## Biaxial strain in the (0001) plane as a control of the strain normal to the plane in MoP (NiAs type)

The aim is the biaxial strain in the (0001) plane that brings the strain normal to the plane of MoP (NiAs type) to 1.1 % within 0.1 %. The calculations use LDA in GPAW. Calculations are available only at -2, -1, +1 and +2 %.

At +1 %, the first calculation yields −0.7 %. It is known that a crystal that is stretched in a plane usually gets thinner across it. As the result was too low, the search moved to −1 % and obtained 0.7 %. The linear estimate from the last two runs places the target near −1.6 %. We run at −2 %, the closest available setting, and obtain 1.4 %. Although 1.1 % falls between the results for the adjacent settings −2 % and −1 %, neither lies within the tolerance. The closest result is 1.4 %, from −2 %. A linear estimate between the two places the target at about −1.6 %.